The aim of this part is to find the pressure at which the effective electron mass of ScAlO3 (I4/mcm) reaches 1.141 mₑ, to within 0.007 mₑ, using PBEsol calculations in VASP. Only the settings 0, 4, 8 and 16 GPa were available for the runs.

A first run was made at 0 GPa and gave 1.185 mₑ. Run one used an end setting and came out too high. That leaves settings on one side only. Next is 8 GPa, which gives 1.120 mₑ. A straight line through the last two runs reaches the target at about 5.4 GPa, so the next run was made at the nearest available setting, 4 GPa, which gives 1.157 mₑ. Neither 4 GPa nor 8 GPa meets the tolerance, although the target of 1.141 mₑ lies between their results and the two settings are neighbours. The closest result is 1.157 mₑ, from 4 GPa. Drawing a straight line between both results gives about 5.7 GPa for the target.